**Finding a crystal with a wanted maximum zone-centre phonon frequency without LO shift among crystals of three elements**

The question was which of 12 crystals of three elements has a maximum zone-centre phonon frequency without LO shift of 275.77 cm⁻¹, within 20.00 cm⁻¹. The maximum zone-centre phonon frequency without LO shift had to be calculated with MACE-MPA-0 in MACE for one candidate at a time.

Below is the mean atomic mass of every candidate, which did not need to be calculated:

```
candidate          mean atomic mass (u)
CdAl2O4 (spinel)                   32.9
CsSnP (P4/nmm)                     94.2
TaFeO4 (P2_1/c)                    50.1
VAl3O6 (R3)                        22.8
VPd4Si (Pmmn)                      84.1
MoSiGe (Cmmm)                      65.6
ScNbO4 (Pmc2_1)                    33.6
Ta3Al5W2 (P4/mmm)                 104.5
Zr2Ti3N5 (C2/m)                    39.6
HfTa3Se8 (I-42m)                  112.8
CuAg2Sn (Heusler)                  99.5
Al2Cd3O6 (R3m)                     44.3
```

The search was guided by a trend seen in earlier results for crystals of three elements, namely that a higher mean atomic mass mostly comes with a lower maximum zone-centre phonon frequency without LO shift. The first candidate was MoSiGe, for which the maximum zone-centre phonon frequency without LO shift came out as 370.88 cm⁻¹. As the value was too high, I moved to VPd4Si, whose mean atomic mass of 84.1 u is higher. It gave 281.58 cm⁻¹. This is the crystal I was looking for, so the search ends here.